Memo: which of the crystals of space group C2/m meets the wanted effective electron mass

This memo covers a search through 8 crystals of space group C2/m for an effective electron mass of 0.178 mₑ, with a tolerance of 0.005 mₑ. I run revPBE calculations in SIESTA on one candidate at a time.

From earlier calculations I already have the band gap of every candidate. They are listed here.

| candidate | band gap (eV) |
|---|---|
| In2SiGeO7 | 1.9 |
| Mg3ZnCd2O6 | 1.4 |
| Sr2HfSnN4 | 0.9 |
| ZnSiO3 | 2.7 |
| Al2Ga2SnO8 | 2.2 |
| MgSiO3 | 4.0 |
| Mg2ZnCd3O6 | 0.7 |
| In2Ge2O7 | 1.4 |

Among crystals of space group C2/m, a larger band gap has mostly gone with a larger effective electron mass in earlier results, so I chose the next candidate on that basis.

The first calculation, for Al2Ga2SnO8, gives an effective electron mass of 0.309 mₑ. That is too high, so the next candidate should have a smaller band gap. I chose Sr2HfSnN4, whose band gap is 0.9 eV. It gives 0.180 mₑ. This is the crystal I was looking for, so the search ends here.